To find which of 10 crystals that contain antimony reaches a density of 4.66 g/cm³ within 0.08 g/cm³, the candidates are calculated one after another with VASP at the RPBE level. Each candidate's mean atomic mass, known from the outset, is collected in the table that follows.

| candidate | mean atomic mass (u) |
|---|---|
| GaInSb2 (R3m) | 107.02 |
| GaInSbP (P3m1) | 84.32 |
| InSb (zinc blende) | 118.29 |
| TaGe2Sb (R3m) | 111.99 |
| Al2SbP (R3m) | 51.67 |
| Al2GaBiSb4 (P-4m2) | 102.46 |
| B2SbAs (R3m) | 54.58 |
| AgSbSe2 (P4/mmm) | 96.89 |
| AlGaSbN (P-6m2) | 58.12 |
| GaInSb2 (P-4m2) | 107.02 |

For crystals that contain antimony, earlier results show that the mean atomic mass and the density mostly rise together, with a higher mean atomic mass usually coinciding with a higher density, and the search made use of this.

1. The first candidate is TaGe2Sb, whose density comes out as 8.53 g/cm³.
2. The value lies above the target, which points to a candidate whose mean atomic mass is lower. For Al2SbP, with 51.67 u, the result is 3.33 g/cm³.
3. Because the last value is too low, GaInSbP is chosen next for its higher mean atomic mass of 84.32 u, yielding 4.78 g/cm³.
4. Too high a result leads next to AlGaSbN, whose mean atomic mass of 58.12 u is lower, and the calculation gives 4.48 g/cm³.

After four runs, the search ends without a match. Both the accumulated results and the selection rule point to a mean atomic mass between 58.12 u and 84.32 u for the sought crystal, but no remaining candidate lies in this range, and the nearest result, 4.78 g/cm³, belongs to GaInSbP.